At which shear strain between [001] and [110] does the minimum direct gap of YN (rock salt) come to 1.64 eV, within 0.01 eV? This is determined from mTASK calculations carried out in VASP. Prior to these calculations, all structures were relaxed with HSE06. Calculations can be carried out only at 0, +1.12, +2.25 and +3.38 %.

The initial run is made at 0 % and yields 1.67 eV. The search began at an extreme of the available settings. The value obtained there was too high, which leaves only settings on one side. Of these, +2.25 % is taken next and gives 1.61 eV. A linear estimate from the last two runs gives about +1.1 %. Since +1.12 % is the nearest available setting, it is used next, yielding 1.64 eV. The result is within the tolerance, so the search is complete after three runs.